We want the strain along [001] under uniaxial stress at which Al3BP2N2 (P-4m2) has a volume per atom of 12.996 Å³, to within 0.006 Å³, and we find it with r2SCAN calculations in GPAW. Runs are possible at 0, +0.8, +1.6 and +2.4 %, and at no other settings.

The search opens at 0 %, with a result of 12.918 Å³. Physics gives a clear hint here, since stretching a crystal usually gives it more volume. As the value so far is too low, the next step is +1.6 %, which yields 12.993 Å³. That is within the tolerance, so the search ends here after two runs.